## The lattice parameter c of Al2Cu (CdI2 type) as a function of share of Al replaced by Zn: locating a target value

At which share of Al replaced by Zn does Al2Cu (CdI2 type) reach a lattice parameter c of 6.246 Å, within 0.002 Å? We determine this by PET-OMat-S calculations with UPET. Each run must use one of the settings 0, 5.56, 12.5 and 25 %. Other settings are not available.

We start at 12.5 % and obtain 6.231 Å. The result lies below the target. Since one run gives no direction, we probe at 25 % and get 6.247 Å.

With this, the target of 6.246 Å is met within the tolerance, and the search stops. An interpolation between the runs places the exact value of 6.246 Å at about 24.22 %.